At which pressure does the density of Ta2Nb3N5 (C2/m) reach 11.445 g/cm³, within 0.030 g/cm³? PBEsol calculations in the unnamed plane-wave code answer this. Only 0, 4, 8, 12 and 16 GPa are available as settings for the runs.

We begin with 0 GPa. The result is 11.198 g/cm³. The current result is too low. We use the fact that pressure raises the density and choose 8 GPa as the next setting. This run gives 11.458 g/cm³. With this run the target 11.445 g/cm³ is met within the tolerance. The search is complete after two runs. If we interpolate between the runs, the value reaches exactly 11.445 g/cm³ at about 7.60 GPa.